**Screening crystals of space group P-3m1 for a chosen formation energy**

Which of 8 crystals of space group P-3m1 has a formation energy of −2.61 eV/atom, within 0.10 eV/atom? We calculate the formation energy one candidate at a time with PBE in VASP.

For all candidates, the mean atomic mass is known in advance:

| candidate | mean atomic mass (u) |
|---|---|
| ZnPtSn2 | 124.47 |
| Co2NiPt3 | 126.97 |
| Na3Ta2NbO9 | 44.52 |
| TiNb2CN2 | 45.62 |
| In3Co2Ni | 86.84 |
| CrWSb2 | 119.84 |
| V2GaPd2Rh | 81.23 |
| LuYAl2O6 | 41.38 |

We use a trend from earlier results for crystals of space group P-3m1: where the mean atomic mass is higher, the formation energy is mostly higher.

For ZnPtSn2, the first candidate, the formation energy is −0.32 eV/atom.

This is too high, so we pick a crystal with a lower mean atomic mass: Na3Ta2NbO9, at 44.52 u. It gives −2.61 eV/atom.

This crystal fits, and the search is done after two runs.